On the biaxial strain in the (0001) plane required for a chosen strain normal to the plane in GaInSbN (P3m1)

The task is to determine the biaxial strain in the (0001) plane that brings the strain normal to the plane of GaInSbN (P3m1) to 0.4 % ± 0.1 %, by calculations with PET-OMat-S in UPET. Results can be obtained at -1, -0.5, +0.5 and +1 %, but not at intermediate settings.

Starting at +1 %, the calculation returns −0.6 %.

The current result is too low, and a crystal that is stretched in a plane usually gets thinner across it. This points to −0.5 % as the next setting. The run there gives 0.3 %. This meets the tolerance. The search is complete.